This search aims to identify, among 13 crystals that contain titanium, one whose density equals 3.784 g/cm³ within 0.070 g/cm³. The density of each candidate is computed individually with MS-PBEl in VASP 6.6.1. The candidates are listed below together with their mean atomic mass, which is known in advance.

```
candidate,mean atomic mass (u)
TiTaAl4 (Amm2),56
TiGeO4 (I-4m2),31
TiSiO4 (I-4m2),23
TiN (rock salt),31
ZrTiN2 (P-6m2),42
HfTiO4 (I-4m2),48
TiNiGe (half-Heusler),60
TiTaAl6 (P4/mmm),49
Ti2GaC (R-3m),44
TiMoSiC3 (P3m1),35
TiSnO4 (I-4m2),38
TiTaSi2C4 (P3m1),42
BaTiO3 (P4mm),47
```

Among crystals that contain titanium, earlier results indicate that a higher mean atomic mass mostly goes with a higher density. The search uses this as a guide.

The first calculation concerns TiTaSi2C4. Its density comes out at 5.697 g/cm³. Because the result lies above the target, the choice falls on a crystal with a lower mean atomic mass, namely TiSiO4 (23 u). The calculated value is 3.776 g/cm³. This lies within the tolerance, and the crystal is accordingly the one being looked for.